# Adjusting the biaxial strain in the (001) plane until KF (rock salt) has the required density

Goal: find the biaxial strain in the (001) plane at which KF (rock salt) has a density of 2.55 g/cm³ (±0.01 g/cm³). All runs used PBEsol in GPAW 26.7.0. Runs are only available at -1, 0, +1 and +2 %.

Starting at −1 %: 2.63 g/cm³. Stretching a crystal usually lowers its density. With the current value too high, that points to 0 %, and the run there gives 2.59 g/cm³.

The last two runs, joined by a straight line, put the target near +1.0 %. The closest available, +1 %, gives 2.55 g/cm³. That meets the target of 2.55 g/cm³ within the tolerance, so no further runs are needed.